For V2TeO2 (I4_1md), the net spin moment per atom depends on pressure. The aim is a value of 0.65 μB, within 0.01 μB. The calculations are done with SCAN in VASP. The structures came from an earlier relaxation. That relaxation used PBEsol. The settings at which a calculation may be performed are restricted to 0, 5, 10 and 15 GPa.

At 15 GPa, the first run yields 0.41 μB. An end setting was tried first, and the value was too low. The remaining settings all lie on one side of it. Next comes 10 GPa, which gives 0.56 μB. The last two runs give a straight line. That line hits the target at roughly 7.0 GPa. So the next run is at 5 GPa. It yields 0.59 μB. The result came closer to the target. The next run moves further, to 0 GPa. It yields 0.66 μB. The target is met within the tolerance. That ends the search after four runs. An interpolation between the runs gives a setting of about 0.71 GPa for exactly 0.65 μB.